**Tuning the lattice parameter a of MgPbS2 (P3m1) by pressure**

At what pressure is the lattice parameter a of MgPbS2 (P3m1) equal to 4.075 Å, within 0.010 Å? We answer with AM05 runs in SIESTA. The search is restricted to 0, 2, 4 and 8 GPa, since no other settings can be run.

Start at 0 GPa: the result is 4.160 Å.
So far the result is too high, and pressure usually shortens the lattice parameters. This points to 4 GPa, which gives 4.002 Å.
The last two runs, joined by a straight line, meet the target at about 2.2 GPa. At 2 GPa, the nearest setting, the result is 4.076 Å.
This matches 4.075 Å within the tolerance, which ends the search.